## A search for a target mean nearest-neighbour distance of AlGa2BN4 (Pm) by adjusting the biaxial strain in the (001) plane

Calculations with SevenNet-0 in SevenNet 0.13.0 are used to find the biaxial strain in the (001) plane at which AlGa2BN4 (Pm) has a mean nearest-neighbour distance of 1.7537 Å, to within 0.0009 Å. At settings other than -3, -2, -1 and 0 %, no runs could be done.

At 0 %, the first calculation gives 1.7653 Å.
Up to this point the value was too high. It is known that stretching a crystal usually moves its atoms apart, so the search moved to -1 % and obtained 1.7595 Å.
The last two runs give a linear estimate of about -2.0 %. The nearest setting to this is -2 %, where the result is 1.7531 Å.
The difference from the target is within the tolerance, and the search was complete after three runs.